## Searching crystals that contain cadmium for a target band gap

The aim was to identify which of 13 crystals that contain cadmium had a band gap of 1.57 eV within 0.06 eV. Candidates were calculated one after the other with AM05 in SIESTA 5.4.2. The mean atomic mass, already known for every candidate, is listed in the following table.

```
candidate,structure,mean atomic mass (u)
ZnCd3Se4,Amm2,90
BaCd2Sb2,P-3m1,121
ZnCdTe2,R3m,108
Mg3CdO4,P3m1,31
Cd3Hg2Se3S2,R3m,104
ZnCdAu2,P2/m,143
Rb2CdPbF6,P4/mmm,60
La6InCdC2,P4/mmm,108
Ca3CdF8,Cmmm,32
TlCd,P4/mmm,158
MgCd4HgS6,Cm,72
ZnCd3Te3Se,R3m,108
CaCd2S3,Cmmm,60
```

The selection relied on a trend observed earlier for crystals that contain cadmium: where the mean atomic mass was higher, the band gap was mostly smaller.

The search started with La6InCdC2 and obtained 0.00 eV.

The result fell short of the target, so a candidate with a lower mean atomic mass was calculated next. For Rb2CdPbF6, with 60 u, the result was 1.58 eV.

The target was met by Rb2CdPbF6, at 1.58 eV, after two runs.